For ZrAl2PbO6 (I-42m), the pressure is varied until the minimum direct gap comes to 2.684 eV within 0.010 eV, with each run calculated by PBEsol in Quantum ESPRESSO. Runs are possible only at the following settings: 0, 5, 10, 15 and 20 GPa.

At 10 GPa, the first result is 2.743 eV.

The result lies above the target. To find out which way to move, a second run is made at 20 GPa, giving 2.629 eV.

Next, 15 GPa is chosen as the setting nearest to 15.2 GPa, where a straight line through the last two runs meets the target. It gives 2.684 eV.

That is close enough to 2.684 eV, and the search stops after three runs.